The strain along [010] under uniaxial stress at which Al2InAs3 (C222) reaches a given volume per atom

At what strain along [010] under uniaxial stress does the volume per atom of Al2InAs3 (C222) come to 24.441 Å³, within 0.010 Å³? This is answered by calculations with PBEsol, carried out in GPAW. Within this data set, results can only be looked up at -1.6, -0.8, 0, +0.8 and +1.6 %.

A first run is made at -1.6 %. It gives 24.378 Å³. So far the value is too low. It is known that stretching a crystal usually gives it more volume. This points to -0.8 % as the next setting, and the run there gives 24.438 Å³. The result is within the tolerance, so the search stops here.